The aim here is to find the thickness of a film with (11-20) faces at which IrRu (R-3m) has a surface energy of 2.832 J/m², to within 0.005 J/m². The runs were done with PBE in GPAW. Bear in mind that we can only look at 4.1, 5.4, 6.8 and 8.1 Å, since those are the settings for which runs can be done here.

Starting from 6.8 Å, the first result is 2.932 J/m². Too high so far, and one point is not enough to choose a direction. The second run, at 5.4 Å, gives 2.913 J/m². That moved toward the target without reaching it. Going further, to 4.1 Å, gives 2.835 J/m². That meets the target within the tolerance, which ends the search after three runs.